### Choosing the share of Si replaced by Ge for SnSiO4 (P2) to reach a set maximum zone-centre vibration frequency

The question here is at which share of Si replaced by Ge the maximum zone-centre vibration frequency of SnSiO4 (P2) reaches 782.71 cm⁻¹, within 10.00 cm⁻¹. We answer it with MACE-MPA-0 calculations in MACE. The available settings for this search are 0, 33.3, 66.7 and 100 %, so the answer has to be taken from these alone.

The first run, at 33.3 %, gives 940.43 cm⁻¹. This is too high, and a single run does not show which way to go. A second run at 66.7 % gives 907.78 cm⁻¹.

The direction was right and the step too short. A run further on, at 100 %, gives 789.58 cm⁻¹. This is within the tolerance, so 100 % is the answer, with a value of 789.58 cm⁻¹.

The table below lists all runs described above, in the order in which they were made.

| share replaced (%) | max. vibration at Γ (cm⁻¹) |
|---|---|
| 33.3 | 940.43 |
| 66.7 | 907.78 |
| 100 | 789.58 |